**Adjustment of biaxial strain in the (0001) plane to set the volume per atom of Zn4S3O (P3m1)**

Target: a volume per atom of 17.448 Å³ for Zn4S3O (P3m1), to within 0.040 Å³. Variable: biaxial strain in the (0001) plane. Calculations: PBEsol, Quantum ESPRESSO. Calculations are available only at -2, -1, 0, +1 and +2 %.

The first run, at 0 %, gives 17.243 Å³.

The result is too low. The next setting, +2 %, was taken on the side indicated by the fact that stretching a crystal usually gives it more volume. It gave 17.676 Å³.

A straight line through the last two runs reaches the target at about +0.9 %. The nearest available setting is +1 %, which gives 17.459 Å³.

The deviation from the target 17.448 Å³ is within the tolerance, so the search stops here.